**Pressure as a control on the minimum direct gap of Zn3CdSe2S2 (P3m1)**

For Zn3CdSe2S2 (P3m1), the question is which pressure yields a minimum direct gap of 1.886 eV within 0.010 eV. Calculations with HSE06+D3(BJ)-ATM, carried out in the unnamed plane-wave code, provide the answer. The geometries were taken from an earlier relaxation with PBE. It should be kept in mind that the calculations were restricted to 0, 2, 4, 6 and 8 GPa.

The first run, at 0 GPa, gives 1.746 eV. With the extreme setting already giving too low a value, the search can only proceed in one direction. The next run therefore uses 2 GPa, and the value it gives is 1.820 eV. A linear estimate from the last two results places the target near 3.8 GPa. We therefore run at 4 GPa, the closest available setting, and obtain 1.884 eV. The value falls within the tolerance, and the search stops here, having used three runs.